Finding the biaxial strain in the (0001) plane at which LaAlH6 (R-3m) reaches a target density

We search for the biaxial strain in the (0001) plane at which the density of LaAlH6 (R-3m) equals 3.79 g/cm³ within 0.01 g/cm³, using PBEsol in VASP. Runs can only be done at -0.5, 0, +0.5 and +1 %. Nothing in between is available.

The first run, at 0 %, gives 3.82 g/cm³. We know that stretching a crystal usually lowers its density. With the value so far too high, the next setting to try is +1 %. It gives 3.75 g/cm³.

From a linear estimate through the last two points, the target lies near +0.43 %. The closest available setting, +0.5 %, yields 3.79 g/cm³. The target of 3.79 g/cm³ is met within the tolerance, and the search finishes after three runs.